Among 14 crystals of space group C222, one is sought whose formation energy equals -2.8231 eV/atom within 0.0700 eV/atom. Each candidate is calculated in turn with MACE-MPA-0 in MACE. Values of the mean nearest-neighbour distance for the candidates are known from earlier calculations and are collected below.

```
candidate	mean nearest-neighbour distance (Å)
Al4Pt2W3	2.6481
ZrV2Si6	2.5084
Y2FeCo3B4	2.1772
ZrSi3O8	1.8111
Zr2Ni2PtRuSi4	2.4440
GaInSb2	2.9263
CuPdSn8	2.8049
Si3Sn9O16	1.9292
CuAgSn8	2.8145
Cr2MoSi6	2.4584
Ta2VSi6	2.5356
Ti2CrSi6	2.4915
AuPdSn8	2.8376
AgPdSn8	2.8359
```

In earlier results for crystals of space group C222, those with a larger mean nearest-neighbour distance mostly had a higher formation energy. The search relies on this trend when choosing candidates.

The calculation for Cr2MoSi6, the first candidate, gives -0.3749 eV/atom. This is too high, so the next candidate should have a smaller mean nearest-neighbour distance: ZrSi3O8, with 1.8111 Å. It gives -2.7891 eV/atom. This is close enough to the target of -2.8231 eV/atom, and the search among the crystals ends here.